ZrO2 (P4_2/nmc): choosing the strain along [001] under uniaxial stress to obtain a given density

At what strain along [001] under uniaxial stress does the density of ZrO2 (P4_2/nmc) come to 6.043 g/cm³, within a tolerance of 0.010 g/cm³? This is settled by calculations at the PET-OMat-S level in UPET 0.3.1. Calculations are, however, available only at -3, -1.5, 0, +1.5 and +3 %, so the answer must be drawn from these settings alone.

Starting at 0 %, one obtains 5.901 g/cm³. -1.5 % is the setting taken next. The reasoning is straightforward: the value is at present too low, and stretching a crystal usually lowers its density. At -1.5 % the calculation gives 5.972 g/cm³. Taking the last two results to lie on a straight line gives an estimate of about -3.0 %, and the run is made at the nearest available setting, -3 %. It gives 6.043 g/cm³. The target of 6.043 g/cm³ is thereby met to within the tolerance, and the search stops here.

The table that follows sets out all of these runs in the sequence in which they were performed.

| strain (%) | density (g/cm³) |
|---|---|
| 0 | 5.901 |
| -1.5 | 5.972 |
| -3 | 6.043 |